Screening crystals of space group P4/mmm for a target Young's modulus

Among 12 crystals of space group P4/mmm, the aim is to find a crystal with a Young's modulus of 172.2 GPa, within 10.0 GPa. Each candidate is calculated in turn, using PBEsol in VASP.

Earlier calculations already provide the volume per atom for every candidate, and these values are collected in the following table.

```
candidate  volume per atom (Å³)
Ti3Al2W                   15.80
AlCuIr2                   13.04
K4TeSe                    40.47
VAu3                      16.10
Al2Cu                     15.86
NbPtRh2                   14.56
Ta3NbC4                   10.97
Al6CuW                    14.87
Al2RhMo                   14.03
Ca6SiSnO2                 21.05
NbSF2                     19.19
VAg3                      15.91
```

The choice is guided by earlier results for crystals of space group P4/mmm, where the Young's modulus is mostly lower when the volume per atom is larger.

The first candidate is Al2Cu, whose Young's modulus comes out as 140.1 GPa. This is too low, so the next candidate should have a smaller volume per atom. The choice is Al2RhMo, whose volume per atom is 14.03 Å³, and it gives 253.9 GPa. A linear estimate based on the last two results points to a volume per atom of about 15.34 Å³, so Ti3Al2W, whose volume per atom of 15.80 Å³ is nearest among those left, is calculated next. It gives 171.3 GPa. The result matches the target of 172.2 GPa within the tolerance, so the search stops with this crystal.